Here we search for a formation energy of -0.779 eV/atom, within 0.030 eV/atom, among 12 crystals that contain tungsten. Candidates are calculated one at a time with PBE+D3(BJ) in GPAW.

The following table shows the volume per atom for all candidates, known from earlier calculations.

| candidate | structure | volume per atom (Å³) |
|---|---|---|
| W2TeS3 | Pmc2_1 | 19.18 |
| WMoSe2S2 | P3m1 | 18.48 |
| WMoTe4 | Pmn2_1 | 24.27 |
| ReWSnSe6 | Cm | 21.33 |
| W2Sn2Se7S | Pm | 24.87 |
| PtW2S6 | P3m1 | 17.80 |
| VWTe2Se2 | P3m1 | 21.59 |
| NbW3SeS7 | P3m1 | 17.96 |
| Nb2W2Te3Se5 | Pm | 22.06 |
| ZrWS4 | P-6m2 | 19.28 |
| W3SnSe5S3 | P3m1 | 19.99 |
| HfWSe2S2 | P3m1 | 20.53 |

For crystals that contain tungsten, a larger volume per atom mostly goes with a higher formation energy, according to earlier results. This helps us decide which candidate to try.

We start with W2TeS3. Its formation energy is -0.721 eV/atom.

The result is above the target. We therefore pick a crystal with a smaller volume per atom, WMoSe2S2 (18.48 Å³), and get -0.796 eV/atom.

That meets the target of -0.779 eV/atom within the tolerance, so this is the crystal we wanted.